We wanted to find the biaxial strain in the (100) plane at which In3AsP2 (I-4m2) had a mean nearest-neighbour distance of 2.582 Å, give or take 0.001 Å. For that we ran GFN1-xTB in tblite. Only the settings -1.6, -0.8, 0, +0.8 and +1.6 % are admissible for the calculations.

We started at +0.8 % and got 2.596 Å.
At this point the value was too high. We knew that stretching a crystal usually moves its atoms apart, so we moved to 0 %, which gave 2.590 Å.
We drew a straight line through the last two points, which hit the target near −1.07 %. We ran at −0.8 %, the closest setting we had, and got 2.582 Å.
That was within the tolerance, so we stopped there.